For LiGaS2 (P3m1), we seek the thickness of a film with (11-20) faces that brings the electron affinity to 2.68 eV, allowing a deviation of 0.05 eV. The values come from GPAW 26.7.0 calculations with PBE0@PBE. For the structures themselves, a prior relaxation with PBEsol was used. Calculations are available at 3.8, 7.6, 11.4 and 15.2 Å and at no other settings.

The search opens with a run at 15.2 Å, which gives 3.68 eV. The first run was placed at one end of the range of settings, and its result came out too high. Only settings on one side are left to try, so the search moves to 7.6 Å, which gives 3.32 eV. That step was in the right direction, though too short. Going on to 3.8 Å gives 2.66 eV. The search ends here. At 3.8 Å the value is 2.66 eV, close enough to 2.68 eV, and three runs were made in all.